We search 9 crystals of space group P-4m2 for an elastic constant C12 of 31 GPa, with a tolerance of 4 GPa. Candidates are calculated one by one using PBEsol in the unnamed plane-wave code. Previous calculations provide the volume per atom of each candidate. The table lists them.

| candidate | volume per atom (Å³) |
|---|---|
| Ti2Al2NiCu2Pt | 13.440 |
| Al3CuP2Te2 | 23.438 |
| Ti2Al2Cu2PtIr | 13.929 |
| TaAl2W5 | 15.456 |
| ZrTiCo2P2 | 14.031 |
| Hf2SiGeS2 | 16.528 |
| ZnCuO2 | 11.458 |
| AlGa3Sb4 | 28.683 |
| Al3CuP2S2 | 19.235 |

Among crystals of space group P-4m2, a larger volume per atom has mostly gone with a lower elastic constant C12 in earlier results. The search uses this to choose candidates.

For ZrTiCo2P2, the first candidate, the calculation gives 123 GPa. This is too high, so the next candidate has a larger volume per atom: AlGa3Sb4, with 28.683 Å³. It gives 21 GPa. This is too low, so the next candidate has a smaller volume per atom: Al3CuP2Te2, with 23.438 Å³. It gives 36 GPa. The search ends without a match. Based on the results so far and the search rule, the wanted crystal should have a volume per atom between 23.438 Å³ and 28.683 Å³, but none of the untried candidates falls in that range. The closest result came from Al3CuP2Te2, with 36 GPa.